Finding the biaxial strain in the (110) plane at which LaIn2Sn (P4/mmm) reaches a target mean nearest-neighbour distance

For LaIn2Sn (P4/mmm), the biaxial strain in the (110) plane is sought at which the mean nearest-neighbour distance equals 3.317 Å to within 0.001 Å. The runs use MACE-MPA-0 in MACE. Calculations can be done at 0, +0.5, +1 and +1.5 % and at no other setting.

Starting at 0 %, the result is 3.337 Å. A value that is too high at the outermost setting leaves a single direction open. The search therefore continues with +0.5 % and obtains 3.327 Å.

By a linear estimate from the last two runs, the target lies at about +1.00 %. The next run is at +1 %, the nearest available setting, and gives 3.317 Å. This is within the tolerance, and the search ends.